**Selecting a crystal by Young's modulus among crystals that contain gadolinium**

The aim is to find, among 8 crystals that contain gadolinium, one with a Young's modulus of 17.30 GPa, within 2.00 GPa. Candidates are calculated one at a time with PET-OMat-S in UPET.

From earlier calculations, the mean nearest-neighbour distance is known for every candidate:

```json
[
  {"candidate": "GdGa2Ni", "structure": "Cmmm", "mean nearest-neighbour distance (Å)": 2.5748},
  {"candidate": "KGdRu2S6", "structure": "P4/mmm", "mean nearest-neighbour distance (Å)": 2.4902},
  {"candidate": "GdErV2O8", "structure": "I-4m2", "mean nearest-neighbour distance (Å)": 1.8381},
  {"candidate": "Gd2AgGe2", "structure": "P4/mbm", "mean nearest-neighbour distance (Å)": 2.7791},
  {"candidate": "GdAgHgPt", "structure": "F-43m", "mean nearest-neighbour distance (Å)": 3.0284},
  {"candidate": "GdGa2Fe", "structure": "Cmmm", "mean nearest-neighbour distance (Å)": 2.6083},
  {"candidate": "GdAlCu", "structure": "P6_3/mmc", "mean nearest-neighbour distance (Å)": 2.7543},
  {"candidate": "GdAgPb", "structure": "P6_3/mmc", "mean nearest-neighbour distance (Å)": 3.0230}
]
```

For crystals that contain gadolinium, earlier results indicate that the Young's modulus is mostly lower where the mean nearest-neighbour distance is larger, which informs the choice of candidate.

For the first candidate, GdGa2Fe, the result is 97.33 GPa. GdAgHgPt follows, as its mean nearest-neighbour distance of 3.0284 Å is larger and the last result was too high. The result is 17.54 GPa. The search is complete, since this crystal's result is within the tolerance.